### Crystals that contain selenium screened by effective hole mass

Target: an effective hole mass of 0.80 mₑ ± 0.03 mₑ. Candidates: 11 crystals that contain selenium. Method: PBE+D3(BJ), the unnamed code, one candidate per run. Values of minimum direct gap from earlier calculations are given for all candidates in the table below.

```
candidate    structure  minimum direct gap (eV)
Ga2TeSe           P3m1                      0.3
GaInSe3            R3m                      0.4
Ga2SeS              Cm                      1.2
GaInSe2            R3m                      0.3
WMo3Se4S4           Cm                      1.3
In8Se7S             Cm                      0.3
Ga3In3TeSe5         Cm                      0.4
Ga6TeSe3S2          Cm                      0.9
WMo3Se3S5           Cm                      1.4
InSe          P6_3/mmc                      0.4
Hf3SeS5           P3m1                      1.3
```

Earlier results for crystals that contain selenium show that those with a larger minimum direct gap mostly have a larger effective hole mass. This guides the choice of candidates.

Candidate 1: Ga2SeS. Result: 0.31 mₑ. Since the value lies below the target, WMo3Se3S5 is chosen for its larger minimum direct gap of 1.4 eV. Its result is 0.78 mₑ. The crystal sought has thus been found, and the search is complete.